## Screening crystals that contain bismuth by effective electron mass

Of 12 crystals that contain bismuth, I want the one whose effective electron mass is 1.05 mₑ, within 0.03 mₑ. Calculations with PBE in GPAW are done for one candidate at a time.

Earlier calculations already give the band gap for every candidate. These values are collected in the following table.

```
candidate           band gap (eV)
CaSnBi2O6 (R-3)             2.848
YBiO4 (I4_1/amd)            0.838
ScBiSO2 (I4mm)              1.663
In3BiO6 (R3)                1.751
LaAl2BiO6 (R32)             2.641
Cs2TlBiBr6 (Fm-3m)          1.697
VBi2SbO8 (P-1)              1.112
NaBiS2 (R-3m)               1.423
KZr2BiO6 (Amm2)             3.387
TaPb2BiO6 (Fm-3m)           0.658
Cs2K2Ag2BiSb (Pm)           0.929
LaScAlBiO6 (R3)             2.430
```

The choice is guided by earlier results for crystals that contain bismuth. In these, crystals with a larger band gap mostly also have a larger effective electron mass. The first candidate is CaSnBi2O6, and its effective electron mass comes out as 0.59 mₑ. The value falls short, so I move to KZr2BiO6, where the band gap is larger (3.387 eV). It gives 1.06 mₑ. The search is complete after two runs, since this crystal is the one that was looked for.